I wanted to know at which pressure the lattice parameter c of NiPt3Si3Ge (Pm) would come to 5.954 Å, within 0.008 Å. This was worked out with PBE calculations in VASP 6.6.1. The only settings at which runs could be carried out were 0, 4, 8, 12 and 16 GPa.

The first run, at 0 GPa, gave 6.001 Å. At this point the value was too high. From physics, pressure usually shortens the lattice parameters. Following this, 4 GPa was run next and gave 5.955 Å. This result was close enough to the target of 5.954 Å, and the search was stopped after two runs.